Task: among 10 crystals that contain sodium, find one with a formation energy of −0.7758 eV/atom, within 0.0900 eV/atom. I compute one candidate at a time, using r2SCAN+rVV10 in VASP 6.6.1. Earlier calculations give the mean nearest-neighbour distance of each candidate:

| candidate | structure | mean nearest-neighbour distance (Å) |
|---|---|---|
| Na4Se5S | Cm | 2.5806 |
| NaLaSn2O6 | P4/mmm | 2.1679 |
| NaCl | Cmcm | 2.7390 |
| RbNaTa2O6 | Amm2 | 2.1386 |
| Na2TaNbO6 | C2 | 2.0349 |
| NaYSn2O6 | P4/mmm | 2.1510 |
| Na4PtRuSb4 | C2/m | 2.8287 |
| Na2PdI6 | I4/mmm | 2.9513 |
| KNaTa2O6 | Amm2 | 2.1363 |
| Na2AlGaS4 | I-4 | 2.3796 |

I rely on a trend seen in earlier results for crystals that contain sodium: a larger mean nearest-neighbour distance usually means a higher formation energy.

I begin with Na2AlGaS4 and get a formation energy of −1.3216 eV/atom. That is below the target. Next is Na4Se5S, with a larger mean nearest-neighbour distance of 2.5806 Å. Result: −0.7860 eV/atom. So this is the one, and I stop here.